The aim here is to find at which biaxial strain in the (10-10) plane the volume per atom of InAs (wurtzite) comes to 28.974 Å³, within 0.040 Å³. I answer this with PBEsol calculations in SIESTA. Calculations can be carried out only at the following settings: -0.8, 0, +0.8 and +1.6 %.

The first run, at 0 %, gave 28.713 Å³.
The value obtained so far was too low. Since stretching a crystal usually gives it more volume, I chose +0.8 % as the next setting, which gave 28.988 Å³.
This is close enough to 28.974 Å³ to fall within the tolerance, so no further runs were needed.